One candidate at a time, calculations with PBE in GPAW 26.7.0 determine the bulk modulus until one of 10 crystals of space group P4/mmm gives 183 GPa within 6 GPa. Earlier calculations give the volume per atom of each candidate, as the following table lists.

| candidate | volume per atom (Å³) |
|---|---|
| Al5Co | 14.88 |
| CuRh | 13.32 |
| PdIr | 14.77 |
| SnPbTe2 | 33.98 |
| Ga2CoRu | 13.04 |
| TaNbSi2 | 17.08 |
| KNaH2 | 18.76 |
| KNaTa2O6 | 12.85 |
| NaAgCl2 | 22.39 |
| ZnPd | 14.41 |

For crystals of space group P4/mmm, earlier results link a larger volume per atom to a lower bulk modulus in most cases. The choice of the next candidate follows this trend.

Starting with Al5Co, the search obtains 99 GPa. The value is too low, so KNaTa2O6, with a smaller volume per atom of 12.85 Å³, comes next and gives 191 GPa. A linear estimate from the last two results places the target near a volume per atom of 13.03 Å³. The closest candidate left is Ga2CoRu, at 13.04 Å³, which yields 191 GPa. Too high. A candidate with a larger volume per atom follows, namely CuRh at 13.32 Å³, and yields 184 GPa. With this match, the search concludes after four runs.